PBEsol calculations in VASP 6.6.1 are used to find, among 8 crystals that contain nitrogen, one with a mean nearest-neighbour distance of 2.24 Å. A result within 0.01 Å counts as a match. Candidates are calculated one by one. The table below gives the known mean atomic mass of every candidate.

```
candidate	mean atomic mass (u)
Ge3N4 (P6_3/m)	39
Lu2AsN (P3m1)	110
Rb2Ti2Ag2PN3 (Fmm2)	56
Li2AgN (P4/mmm)	34
AlGa2InPN3 (Cm)	44
ScGa3In2N6 (P3m1)	47
MgGeAsN (P3m1)	46
ZrHfTi2Nb2N6 (C2)	53
```

The choice is guided by earlier results for crystals that contain nitrogen. In these, a higher mean atomic mass mostly comes with a larger mean nearest-neighbour distance.

First candidate: Lu2AsN, with a mean nearest-neighbour distance of 2.32 Å.

Above the target. The search turns to Rb2Ti2Ag2PN3, whose mean atomic mass is 56 u, a lower value. Its result is 2.26 Å.

By a straight line through the last two results, the target lies at a mean atomic mass of about 38 u. Among those not yet calculated, Ge3N4 is closest, with 39 u. Its result is 1.84 Å.

Linear estimate from the last two results: mean atomic mass of about 55 u. Nearest remaining candidate: ZrHfTi2Nb2N6, at 53 u. Result: 2.15 Å.

Search closed without a match after four runs. The results so far and the search rule put the wanted mean atomic mass between 53 u and 56 u. No untried candidate has a mean atomic mass in that interval. The closest result was that of Rb2Ti2Ag2PN3, at 2.26 Å.